## A target volume per atom among crystals that contain magnesium

Aim: among 13 crystals that contain magnesium, find one with a volume per atom of 12.6 Å³, within 0.7 Å³. Candidates are calculated one by one with PBEsol in VASP. Known mean atomic mass of the candidates:

| candidate | structure | mean atomic mass (u) |
|---|---|---|
| Mg3Sb2As2P2 | Cmm2 | 58.69 |
| MgGaAu | I-4m2 | 97.00 |
| Mg2ZnCdO4 | P3m1 | 36.30 |
| MgHg7O8 | Cm | 97.28 |
| MgSi2GeAs4 | I-4 | 56.60 |
| MgTe | P6_422 | 75.95 |
| MgCdCu4Si2Se8 | Pm | 67.43 |
| MgSe | NiAs type | 51.64 |
| CaMgO2 | P4/mmm | 24.10 |
| Y2MgNiAg | Cmmm | 73.74 |
| BaSrMg4Sb4 | C2/m | 80.92 |
| Mg3HgF8 | P2/m | 35.46 |
| Mg2AgBiO4 | Pmc2_1 | 53.68 |

Since a higher mean atomic mass has mostly meant a larger volume per atom for crystals that contain magnesium in earlier results, the next candidate is picked by its mean atomic mass.

Starting with Mg2AgBiO4, the calculated volume per atom is 13.4 Å³. To come down, the next choice is Mg2ZnCdO4, whose mean atomic mass of 36.30 u is lower. It gives 12.9 Å³. Mg2ZnCdO4 meets the target with 12.9 Å³, after two runs.